A crystal of specified volume per atom from crystals of space group P6_3/mmc

The 11 crystals of space group P6_3/mmc are searched for a volume per atom of 9.127 Å³, within 0.300 Å³, by calculating one candidate at a time with OFR2 in VASP.

The candidates, with their known mean atomic mass:

| candidate | mean atomic mass (u) |
|---|---|
| Hf2PbC | 144.0 |
| V2InN | 57.7 |
| Zr2InN | 77.8 |
| MgWN2 | 59.0 |
| Nb2Al3Ni | 54.2 |
| MgVN2 | 25.8 |
| Hf2InN | 121.5 |
| ZnO | 40.7 |
| Ti2InN | 56.1 |
| AlAgO2 | 41.7 |
| CdO | 64.2 |

For crystals of space group P6_3/mmc, earlier results link a higher mean atomic mass mostly to a larger volume per atom. The search uses this to choose candidates. The first candidate is V2InN, with a volume per atom of 12.909 Å³. Too high. Next is MgVN2, whose mean atomic mass is lower at 25.8 u, giving 9.037 Å³. MgVN2 meets the target of 9.127 Å³ with 9.037 Å³, after two runs.